Target: a volume per atom of 15.3 Å³ for TiAl (P4/mmm), to within 0.1 Å³. Variable: pressure. Calculations: r2SCAN, the unnamed code. Calculations are available only at 0, 2, 4, 6 and 8 GPa.

The search begins at 0 GPa with a result of 16.1 Å³. It is known that pressure lowers the volume per atom. As the value so far is too high, the search continued with 2 GPa. The result was 15.8 Å³. A straight line through the last two results puts the target near 5.3 GPa. At 6 GPa, the nearest setting available, the value is 15.3 Å³. The deviation from the target 15.3 Å³ is within the tolerance, so the search stops here.

All runs described above are listed below in the order in which they were carried out.

| pressure (GPa) | volume per atom (Å³) |
|---|---|
| 0 | 16.1 |
| 2 | 15.8 |
| 6 | 15.3 |